For Gd2WSiO8 (I-4), the pressure is sought at which the mean nearest-neighbour distance equals 1.821 Å within 0.001 Å. The search uses PBEsol as implemented in VASP. Only the settings 0, 2, 4 and 8 GPa are available for these runs.

At 0 GPa, the starting point, the result is 1.835 Å. The value so far is too high. Since pressure usually brings the atoms closer together, the next setting lies on the side this indicates, and 2 GPa gives 1.831 Å. A straight line through the last two runs reaches the target at about 7.0 GPa. The nearest available setting is 8 GPa, which gives 1.821 Å. That lies within tolerance of the target of 1.821 Å, and the search stops after three runs.